Density of states near the Fermi level of MgAl2Cu (Cmcm) as a function of thickness of a film with (001) faces

The target is a density of states near the Fermi level of 0.43 states/eV per atom for MgAl2Cu (Cmcm), within 0.02 states/eV per atom. The setting to vary is the thickness of a film with (001) faces. Each run uses PBEsol in GPAW. Runs are possible only at 3.5, 7.1, 10.6 and 14.2 Å.

We begin at 7.1 Å and get 0.51 states/eV per atom.

Too high. One point cannot show the direction. We try 3.5 Å and get 0.81 states/eV per atom.

Wrong direction. The next run is at 10.6 Å, on the other side. It gives 0.42 states/eV per atom.

That is close enough. The search took three runs.

The runs are collected in the following table, in the order they were made.

```
thickness (Å),DOS within 0.2 eV of the Fermi level (states/eV per atom)
7.1,0.51
3.5,0.81
10.6,0.42
```